The aim was to find the biaxial strain in the (0001) plane at which the shear modulus of SiC (wurtzite) reached 173.9 GPa, within 0.6 GPa. Calculations with PBEsol in Quantum ESPRESSO were used. Runs were possible only at 0, +1, +2 and +3 %.

The first run, at 0 %, gave 184.7 GPa. An initial value above the target, obtained at the limit of the range, left settings on only one side to try. Next was +2 %: 177.5 GPa. The last two results, joined by a straight line, pointed to about +3.0 %. The nearest setting was +3 %, which gave 173.5 GPa. As this lay within the tolerance, the search stopped here, having used three runs.